### Exercise: screening crystals that contain zinc by maximum atomic spin moment

The task is to find, among 13 crystals that contain zinc, one whose maximum atomic spin moment is 3.7 μB to within 0.2 μB. Each candidate is calculated in turn with PBE+U in VASP.

From earlier calculations we already know the volume per atom of every candidate. These values are collected in the following table.

\begin{tabular}{lrr}
\hline
candidate & structure & volume per atom (Å³) \\
\hline
NaZn3FeF9 & P-6c2 & 14.7 \\
Eu10Zn3AlRu6 & R3 & 25.2 \\
ZnFe6O8 & Fm-3m & 14.0 \\
ZnNi4O7 & C2/c & 12.3 \\
Sr2Eu2Zn3Si5 & P-6m2 & 23.6 \\
Y2MnZn2O7 & P-42\_1m & 13.0 \\
Gd6Zn4Pd13 & Im-3m & 19.2 \\
Mg6MnZnO8 & P4/mmm & 9.9 \\
Eu3Zn5Fe & R-3 & 22.7 \\
MnZnSnO4 & Pnma & 13.1 \\
Gd5Zn2Ru3 & I2\_13 & 22.7 \\
GdZnGe & P6\_3/mmc & 21.0 \\
LaEuZn5Sn & Cmcm & 22.4 \\
\hline
\end{tabular}

Among crystals that contain zinc, a larger volume per atom mostly goes with a larger maximum atomic spin moment, according to earlier results. This helps us choose the next candidate.

Our first choice is Eu3Zn5Fe, which gives 6.8 μB.

We are above the target, so we move to ZnFe6O8, with a smaller volume per atom of 14.0 Å³. Its result is 3.6 μB.

The result fits the target of 3.7 μB, so this is the crystal we wanted. In all, the search took two runs.